Which pressure gives NbMoSnSe6 (P3m1) a lattice parameter a of 3.5839 Å, to within 0.0050 Å? Calculations with vdW-DF-cx in SIESTA 5.4.2 are used to find out. Consider only 0, 2, 4 and 8 GPa, since runs at any other setting are not possible here.

We begin at 8 GPa and obtain 3.4794 Å.

The value so far is too low. Since pressure usually shortens the lattice parameters, the next setting is 2 GPa. It gives 3.5562 Å.

Drawing a straight line through the last two results puts the target near −0.2 GPa. The closest setting available is 0 GPa. It gives 3.5872 Å.

The result is within the tolerance of the target value, so no further run is needed. The search took three runs.